### Tuning the volume per atom of SiSb2O7 (P6_3/m) by varying the share of Sb replaced by As

I wanted to know at which share of Sb replaced by As the volume per atom of SiSb2O7 (P6_3/m) would come to 14.19 Å³, within 0.08 Å³. This was worked out with r2SCAN calculations in VASP 6.6.1. Runs were possible only at the settings 0, 25, 50, 75 and 100 %, so the calculations were limited to these values.

The first run, at 100 %, gave 12.88 Å³. Since the first run had been at the end of the available settings and its value was too low, the remaining candidates all lay on one side. Running 50 % next gave 13.78 Å³. A straight line through the last two runs reached the target at about 27 %. The nearest available setting was 25 %, which gave 14.16 Å³. Since this lay within the tolerance, no further runs were needed, and three runs had been made in total.